# Uniaxial stress of Al3InC3 (P-6m2) as a function of strain along [1-100] under uniaxial stress

For Al3InC3 (P-6m2), the aim is a uniaxial stress of 1.13 GPa within 0.20 GPa, reached by varying the strain along [1-100] under uniaxial stress. The runs use PBE in CP2K 2026.2. Calculations are available only at the settings -1.5, -0.75, +0.75 and +1.5 %.

The search begins at -1.5 %, where the result is -2.05 GPa. The value obtained so far is too low. Since more stretching needs more tensile stress, the next run uses -0.75 %, which gives -1.04 GPa. The last two runs, joined by a straight line, point to roughly +0.86 %. At +0.75 %, the closest setting that can be used, the result is 1.09 GPa. This value lies within the tolerance of the target, so the search stops here.